We seek, among 14 point defects in crystals that contain molybdenum, a crystal whose change in volume per atom is −2.87 %, to within 0.10 %. Candidates are calculated one after another with PET-OMat-S+D3(BJ) in UPET. The table below lists the distance to the site's neighbours of each candidate, as known from earlier calculations.

```
candidate   crystal structure                                                              defect  mean distance to neighbours (Å)
MoSe2                P6_3/mmc  Bi-doped, −3% biaxial strain in the (0001) plane, cell of 24 atoms                            2.789
W2Mo2Se3S5               P3m1                                          Nb-doped, cell of 36 atoms                            2.457
SrMoO4                 I4_1/a                                          Ba-doped, cell of 48 atoms                            2.709
WMo3Se5S3                P3m1                                          As-doped, cell of 36 atoms                            2.563
Mo4Se5S3                 P3m1                                                               20% P                            2.427
Mo2TeSe3                 P3m1                                          Bi-doped, cell of 24 atoms                            2.805
WMo3Se7S                 P3m1                                          Bi-doped, cell of 36 atoms                            2.852
WMoS4                   P-6m2  Sb-doped, −1% biaxial strain in the (0001) plane, cell of 24 atoms                            2.522
W3MoSe8                  Pmm2                                          Br-doped, cell of 24 atoms                            2.596
WMoSe4                  P-6m2                                          Nb-doped, cell of 24 atoms                            2.569
Mo3SeS5                    Cm                                                            6.67% Cl                            2.473
W3MoSe5S3                P3m1                                          Cl-doped, cell of 36 atoms                            2.456
WMo3Te4Se4               P3m1                                          Bi-doped, cell of 36 atoms                            2.842
WMo3Se3S5                  Cm                                          Re-doped, cell of 24 atoms                            2.452
```

In earlier results for point defects in crystals that contain molybdenum, the distance to the site's neighbours and the change in volume per atom mostly rise together, so a larger distance to the site's neighbours points to a larger change in volume per atom. This rule informs the choice.

The search starts with Mo3SeS5 with 6.67% Cl. The result is 0.40 %.

The result exceeds the target. We therefore turn to Mo4Se5S3 with 20% P, whose distance to the site's neighbours of 2.427 Å is smaller. Its value is −2.92 %.

This lies within the tolerance. This crystal is the one that was sought.